To find the share of Al replaced by Cd at which the lattice parameter c of Al2PN (P3m1) comes to 5.8589 Å within 0.0200 Å, we ran MACE-MPA-0 calculations in MACE 0.3.16. Only the settings 0, 5.56, 12.5 and 25 % were available for the runs.

Starting at 12.5 %, we obtained 6.0437 Å. The value was above the target. Since the direction was not yet known, we tried 0 % next and got 5.8000 Å.

Following a straight line through the last two points, the target should be reached near 3.0 %. We used 5.56 %, the nearest available setting, and obtained 5.9017 Å. No setting met the target. 0 % and 5.56 % are neighbours among the available settings and their results bracket 5.8589 Å, but neither was within the tolerance. The closest was 5.56 %, with 5.9017 Å. A straight line between the two results reaches the target at about 3.2 %.

Below, the runs described so far are listed in the order they were carried out.

| share replaced (%) | c (Å) |
|---|---|
| 12.5 | 6.0437 |
| 0 | 5.8000 |
| 5.56 | 5.9017 |